I wanted one of 9 crystals of space group R-3m that contain boron with a mean nearest-neighbour distance of 2.05 Å, within 0.01 Å. The candidates were calculated one by one with PBE in ABINIT.

The mean atomic mass is already known for every candidate:

| candidate | mean atomic mass (u) |
|---|---|
| ZrHf2B6 | 57.01 |
| Ta2AlB6 | 50.42 |
| B6P | 13.69 |
| TaMo2B6 | 48.63 |
| B6Sb | 26.66 |
| Nb2VB6 | 33.51 |
| Sc2TiB6 | 22.52 |
| B6As | 19.97 |
| NbV2B6 | 28.85 |

For crystals of space group R-3m that contain boron, earlier results suggest that those with a higher mean atomic mass mostly have a larger mean nearest-neighbour distance too. That helps narrow down which candidate to try. Starting with NbV2B6, the calculated mean nearest-neighbour distance is 1.94 Å. That's below the target. Next is TaMo2B6, whose mean atomic mass is higher at 48.63 u, and it gives 1.96 Å. That's too low, so next is a crystal with a higher mean atomic mass: ZrHf2B6, at 57.01 u. It gives 2.05 Å. This crystal fits 2.05 Å, which means the search is over after three runs.